Target: strain normal to the plane of SrCaO2 (R-3m) equal to -0.582 %, within 0.100 %. The biaxial strain in the (0001) plane needed is found from PET-OMat-S+D3(BJ) calculations in UPET 0.3.1. Runs are possible only at the following settings: -2, -1, +1 and +2 %.

Starting at -1 %, a value of 0.641 % is found. Because a crystal that is stretched in a plane usually gets thinner across it, and the value obtained so far is too high, the search was moved to +2 %. This run gave -1.269 %.

A straight line through the last two runs reaches the target at about +0.9 %. The nearest available setting, +1 %, gives -0.647 %. This is within the tolerance, and the search ends.